Selection from point defects in crystals that contain oxygen for a given substitution energy

11 point defects in crystals that contain oxygen are candidates. Target substitution energy: 6.2 eV, within 0.2 eV. Each is calculated in turn with SevenNet-0+D3(BJ) in SevenNet. Change in volume per atom for each candidate, from earlier calculations:

```
candidate   crystal structure                                                               defect  change in volume (%)
Mg2ZnO3                  Immm                                            H-doped, cell of 30 atoms                   1.0
ScAl2InO6               P-3m1                                           Ge-doped, cell of 30 atoms                   1.6
SnO2                     Cmmm  Ti-doped, −2.4% biaxial strain in the (110) plane, cell of 24 atoms                  −0.9
MgO                 rock salt                                           Ag-doped, cell of 32 atoms                   2.9
ScInCu2O4               P-3m1   Sn-doped, −1% biaxial strain in the (0001) plane, cell of 32 atoms                  −0.1
Al2O3                    R-3c                                            F-doped, cell of 40 atoms                   1.5
Sc2Si2O7                 C2/m                                           Sb-doped, cell of 33 atoms                   2.6
LaSc2AlO6                  R3                                           Cd-doped, cell of 40 atoms                   2.6
HfNb3O6                   R-3                                           Se-doped, cell of 40 atoms                   2.2
NaLiTaNbO6                 R3                                           Pb-doped, cell of 40 atoms                   2.7
ZnCdSiO4           I2_12_12_1                                            N-doped, cell of 28 atoms                   0.1
```

The choice is guided by earlier results for point defects in crystals that contain oxygen: where the change in volume per atom is larger, the substitution energy is mostly higher.

Start with Cd-doped LaSc2AlO6. Its substitution energy is 5.3 eV. The value lies below the target, and a candidate with a larger change in volume per atom is taken: Ag-doped MgO (2.9 %), which gives 6.2 eV. This crystal meets the target of 6.2 eV within tolerance. Search ends.